**Strain along [010] under uniaxial stress as a control on the volume per atom of CsAlTeSe (Fmmm)**

Our target is a volume per atom of 34.544 Å³ for CsAlTeSe (Fmmm), within 0.040 Å³. We vary the strain along [010] under uniaxial stress and calculate each setting with PET-MAD-S 1.6 in UPET. We restrict the search to -1.5, 0, +1.5 and +3 %, since these are the only settings at which a run is possible.

A first calculation at -1.5 % gives 34.305 Å³. The value so far is too low. Since stretching a crystal usually gives it more volume, we move to +1.5 %, which gives 34.836 Å³.

A linear estimate from the last two runs points to about -0.1 %. We run at 0 %, the closest setting we have, and get 34.558 Å³. This result meets the target within the tolerance, and the search ends.